**Finding the biaxial strain in the (111) plane at which GaP (zinc blende) reaches a given minimum direct gap**

Calculations with optB88-vdW in CP2K are used to find the biaxial strain in the (111) plane that brings the minimum direct gap of GaP (zinc blende) to 1.039 eV, within 0.020 eV. Calculations are available only at the following settings: -0.8, 0, +0.8 and +1.6 %.

Starting at 0 %, the value comes out as 1.346 eV. Since the value is too high and its trend unknown, a second run is made at +0.8 %. It yields 1.187 eV.

Drawing a straight line through the last two results puts the target near +1.54 %. At +1.6 %, the nearest setting, the value is 1.032 eV. The result meets the target of 1.039 eV within the tolerance, so no further run is needed. The search took three runs.